**A search among crystals with the rutile structure for a given maximum zone-centre phonon frequency without LO shift**

The search covers 12 crystals with the rutile structure, with a target maximum zone-centre phonon frequency without LO shift of 317.9 cm⁻¹ and a tolerance of 20.0 cm⁻¹. The maximum zone-centre phonon frequency without LO shift of one candidate at a time is calculated with r2SCAN in VASP. The candidates and their known mean atomic mass are as follows.

| candidate | mean atomic mass (u) |
|---|---|
| TiS2 | 37.3 |
| GeO2 | 34.9 |
| TeO2 | 53.2 |
| Hf2N | 123.7 |
| PdF2 | 48.1 |
| SnO2 | 50.2 |
| Ti2N | 36.6 |
| MoO2 | 42.6 |
| TiO2 | 26.6 |
| SrBr2 | 82.5 |
| TiSe2 | 68.6 |
| IrS2 | 85.4 |

The choice of candidates follows a trend seen in earlier results for crystals with the rutile structure, where a higher mean atomic mass mostly goes with a lower maximum zone-centre phonon frequency without LO shift.

The calculation for SrBr2, chosen first, gives a maximum zone-centre phonon frequency without LO shift of 145.9 cm⁻¹. Since the value falls short of the target, a crystal with a lower mean atomic mass is chosen next. This is TeO2, at 53.2 u, which gives 533.9 cm⁻¹. From a straight line through the last two results, the target corresponds to a mean atomic mass of about 69.5 u. The nearest candidate left is TiSe2, with 68.6 u. It gives 312.8 cm⁻¹. This matches the target within the tolerance, so this crystal is the one sought.